**On the biaxial strain in the (001) plane at which W5Si9Ge (Fmm2) attains a set volume per atom**

For W5Si9Ge (Fmm2), the biaxial strain in the (001) plane is varied until the volume per atom equals 13.50 Å³ within 0.04 Å³. All runs use PBE in VASP. The available settings are limited to -3, -2, -1 and 0 %.

First, -3 % is tried, giving 13.21 Å³. The value so far is too low. Since stretching a crystal usually gives it more volume, -1 % was run next. It gave 13.63 Å³. A straight line through the two latest results meets the target at about -1.6 %. The setting -2 % is taken as nearest and gives 13.41 Å³. No available setting satisfies the tolerance. -2 % and -1 % are neighbours whose results enclose 13.50 Å³, but neither is close enough. -2 % is the closest, with 13.41 Å³. Linear interpolation between them gives about -1.6 %.